At which share of S replaced by Te does the mean nearest-neighbour distance of Zr2Hf2Se3S5 (single layer) come to 2.744 Å, within 0.009 Å? We settle this by calculations with PET-OMAD-S in UPET. Calculations are available only at the following settings: 0, 20, 60, 80 and 100 %.

A first calculation at 60 % yields 2.657 Å. Since the result is too low and one point says nothing about the trend, we add a run at 20 %. It gives 2.582 Å.

The result moved the wrong way, so the next run lies on the other side, at 100 %, and gives 2.744 Å. Since this agrees with 2.744 Å within the tolerance, the search is complete after three runs.